### Finding the strain along [0001] under uniaxial stress that gives GaN (wurtzite) a chosen density

The aim here is a density of 6.17 g/cm³ for GaN (wurtzite), to within 0.01 g/cm³, by adjusting the strain along [0001] under uniaxial stress. Each trial is a calculation with Tersoff in LAMMPS 22 Jul 2025. Only the following settings can be computed: -2, -1, 0, +1 and +2 %.

A first calculation at 0 % yields 6.11 g/cm³. It is known that stretching a crystal usually lowers its density. Because the result obtained so far is too low, the next run uses -2 %, and it yields 6.17 g/cm³. This result is within the tolerance, which brings the search to an end.